At which pressure does the minimum direct gap of H3C5 (P2_1/c) reach 2.357 eV, within 0.020 eV? I answer this question with r2SCAN+D3(BJ) calculations in the unnamed code. For this question, I am limited to 0, 2, 4 and 6 GPa.

At 0 GPa the calculation gives 2.663 eV.
At the extreme setting I started from, the result was too high. With just one direction left open, 4 GPa is next, and it gives 2.362 eV.
That meets the tolerance, and the search is complete.